Target lattice parameter a of CdPd5Se (P4/mmm): determination of the share of Pd replaced by Pt

At which share of Pd replaced by Pt does the lattice parameter a of CdPd5Se (P4/mmm) reach 4.050 Å, within 0.001 Å? Calculations with PET-OMat-S in UPET 0.3.1 answer this. Settings other than 0, 5, 10 and 20 % are not available.

The first run, at 0 %, gives 4.066 Å. Since the first run, at an extreme setting, came out too high, only the settings on one side remain. Setting 10 % follows and gives 4.059 Å.

By a straight line through the last two results, the target lies at about 22.9 %. Run at the nearest setting, 20 %: 4.051 Å. This meets the target within the tolerance, and no further runs are needed.

The runs above are tabulated in the order made.

```
share replaced (%),a (Å)
0,4.066
10,4.059
20,4.051
```